Finding a set band gap among crystals of four elements

The question is which of 12 crystals of four elements reaches a band gap of 1.6 eV, within 0.2 eV. Each candidate is calculated in turn, with G0W0@PBE in VASP 6.6.1. Before these calculations, the structures had been relaxed with r2SCAN. The mean atomic mass is already known for each candidate:

| candidate | structure | mean atomic mass (u) |
|---|---|---|
| NaCNO | R3m | 16.25 |
| CaHfAl2O6 | P4/mmm | 36.85 |
| Tl2SnAs2S6 | P-3 | 79.06 |
| BaSrHf2O6 | Fm-3m | 67.79 |
| ScIn3Bi2N6 | C2 | 74.28 |
| LaCuSeO | P4/nmm | 74.36 |
| GaInCu2O4 | P-3m1 | 46.95 |
| Si2GeSnO8 | P-1 | 31.29 |
| GaInHgTe4 | I-4 | 127.93 |
| Ba2HfTiO6 | Fm-3m | 59.70 |
| K2TaNbO6 | Fm-3m | 44.80 |
| AlGaIn2P4 | P-4m2 | 56.28 |

Among crystals of four elements, a higher mean atomic mass mostly goes with a smaller band gap, according to earlier results. We use this to choose the next candidate. First candidate: CaHfAl2O6. Its band gap comes out at 3.7 eV. Above the target. Next candidate: BaSrHf2O6, with a higher mean atomic mass of 67.79 u. Result: 5.2 eV. This step went away from the target, although the rule of thumb said otherwise. So the mean atomic mass does not explain everything. BaSrHf2O6 is set aside, and the search continues. To bring the value down, we take GaInHgTe4, a crystal with a higher mean atomic mass of 127.93 u. The result is 1.0 eV. Too low. So the next candidate has a lower mean atomic mass. This is Tl2SnAs2S6, at 79.06 u. Result: 1.7 eV. It matches 1.6 eV within the tolerance. The search ends with this crystal.